Out of 11 crystals that contain magnesium, the goal is one with a shear modulus of 25 GPa, within 2 GPa. Candidates are calculated one after another with PBEsol in the unnamed code. Earlier calculations give the following formation energies for the candidates:

```
candidate	formation energy (eV/atom)
Mg2GaAgTe4 (I-42m)	-0.5104
Lu3MgO (Pm-3m)	-1.1671
MgO (wurtzite)	-2.6527
Mg5SeS4 (C2/m)	-1.4440
Mg2ZnHgTe3S (Cm)	-0.6264
MgZnSn (half-Heusler)	-0.1233
MgZn3F8 (Immm)	-2.6045
MgCdSn2P4 (I-4)	-0.1963
NaMgF3 (cubic perovskite)	-3.1903
MgHg2Te3 (P3m1)	-0.3655
MgTi2PbO6 (Pmm2)	-2.5953
```

For crystals that contain magnesium, previous results suggest that the formation energy and the shear modulus tend to move in opposite directions. So a candidate with a higher formation energy is likely to have a lower shear modulus.

The calculation for Lu3MgO, the first candidate, gives 57 GPa. We are above the target, so I chose MgZnSn, which has a higher formation energy (-0.1233 eV/atom). The calculation gives 25 GPa. So this crystal is the one, found after two runs.